# The biaxial strain in the (0001) plane at which MgI2 (CdI2 type) attains a prescribed in-plane stress

We search for the biaxial strain in the (0001) plane that gives MgI2 (CdI2 type) an in-plane stress of 0.6 GPa within 0.1 GPa. The in-plane stress is calculated with PBE+D3(BJ) in VASP. Only the settings -2, -1, +1 and +2 % are available for calculation.

Run 1 is at +2 % and gives 1.1 GPa. The search has so far given a value that is too high. We used the fact that more stretching needs more tensile stress to choose the next setting. That setting is +1 %. The result is 0.6 GPa. The target is met within the tolerance. The search ends with this run.